We sought the crystal among 9 crystals that contain sodium whose mean nearest-neighbour distance is 2.43 Å, within 0.04 Å. The mean nearest-neighbour distance was calculated for one candidate at a time with PET-OMat-S in UPET. The mean atomic mass of each candidate is already known and is listed below.

| candidate | mean atomic mass (u) |
|---|---|
| Na3CrI6 (P-31c) | 88.24 |
| Rb3NaH4 (Pmmm) | 35.43 |
| Cs2NaInF6 (Fm-3m) | 51.76 |
| NaAuF4 (I4/mcm) | 49.33 |
| NaLaS2 (R-3m) | 56.51 |
| NaCr2S4 (P2/m) | 36.46 |
| Na5LiC6 (Imm2) | 16.16 |
| Na6CdSn2 (C2/m) | 54.20 |
| NaCaF3 (cubic perovskite) | 24.01 |

In earlier results for crystals that contain sodium, crystals whose mean atomic mass is higher mostly have a larger mean nearest-neighbour distance. We rely on this trend when selecting candidates.

Na3CrI6 was calculated first and gave a mean nearest-neighbour distance of 2.91 Å.

With the result above the target, we turned to NaLaS2, whose mean atomic mass of 56.51 u is lower. It yielded 2.93 Å.

NaLaS2 did not follow the rule of thumb, since its result lay further from the target. The mean atomic mass is thus only a partial guide. To lower the result, the next candidate needed a lower mean atomic mass. NaCr2S4, with 36.46 u, gave 2.45 Å.

It is therefore the crystal that was looked for. The search required three runs.